Using PBEsol in Quantum ESPRESSO, we calculate the band gap of 11 crystals that contain gallium one at a time until one comes to 3.22 eV, within 0.10 eV. Earlier calculations provide the mean nearest-neighbour distance of every candidate. We collect them in the following table.

```
candidate       structure  mean nearest-neighbour distance (Å)
GaInSb2N4            P3m1                                2.073
AlGaBi2Sb4          I-42m                                2.762
La4Al3GaO12           R-3                                2.016
Al2GaInS6              Pm                                2.258
GaTlAsP               R3m                                2.439
TiGaAu       half-Heusler                                2.606
AlGa2Sb2As          I-4m2                                2.743
Ga3B3AsN5              Cm                                1.643
Ga3CuAs2Te2         P-4m2                                2.491
Li2AlGaO4           P-3m1                                1.810
GaP           zinc blende                                2.353
```

Earlier results for crystals that contain gallium show that those with a larger mean nearest-neighbour distance mostly have a smaller band gap, and we use this to guide the choice.

Starting with AlGa2Sb2As, we get 0.00 eV.

Since this falls short, the next candidate should have a smaller mean nearest-neighbour distance. We take Li2AlGaO4, with 1.810 Å, and get 3.16 eV.

So this is the crystal in question, and no further candidates need to be checked.